The mean nearest-neighbour distance of In4CuAg3 (Pmm2) as a function of biaxial strain in the (001) plane: locating the target

We want the biaxial strain in the (001) plane at which the mean nearest-neighbour distance of In4CuAg3 (Pmm2) comes to 2.8526 Å, give or take 0.0020 Å, and we are finding it with PET-OMat-S in UPET 0.3.1. Runs are only possible at -0.75, 0, +0.75 and +1.5 %.

First up is the run at 0 %, which gives 2.8630 Å.

So far the result is too high. Since stretching a crystal usually moves its atoms apart, we moved to −0.75 % next, and that gave 2.8535 Å.

That is within the tolerance, so the search ends here after two runs.